The task is to find the strain along [1-100] under uniaxial stress at which SiC (R3m) has a volume per atom of 10.439 Å³, within 0.010 Å³. Calculations with PET-OMAD-S, run in UPET, provide the answer. The available runs cover -1.6, -0.8, 0, +0.8 and +1.6 % and nothing in between.

The first run, at 0 %, gives 10.350 Å³. It is known that stretching a crystal usually gives it more volume. With the current value too low, the search moves to +1.6 % and obtains 10.467 Å³.

Since the target falls between the values at 0 % and +1.6 %, we try +0.8 %, which sits between them, and get 10.409 Å³. None of the settings works. The target of 10.439 Å³ lies between the values from +0.8 % and +1.6 %, adjacent settings that both fall outside the tolerance. Of these, +1.6 % is closer, with 10.467 Å³. Interpolating linearly, the target corresponds to about +1.21 %.